### Finding the biaxial strain in the (001) plane that gives Al3SbAsP (Cm) a chosen volume per atom

For Al3SbAsP (Cm), the biaxial strain in the (001) plane is to be found at which the volume per atom comes to 24.39 Å³ ± 0.06 Å³. Each setting is calculated with PBEsol in VASP. We can perform runs at 0, +1.5, +3 and +4.5 %, but at no other settings.

We begin at 0 %, which yields 23.95 Å³. Because stretching a crystal usually gives it more volume, a result that is too low tells us which side to search next. The protocol takes +3 % and obtains 24.77 Å³. The last two runs, joined by a straight line, point to roughly +1.6 %. The closest setting that can be used is +1.5 %, and it yields 24.36 Å³. The result lies close enough to the target of 24.39 Å³, and the search stops after three runs.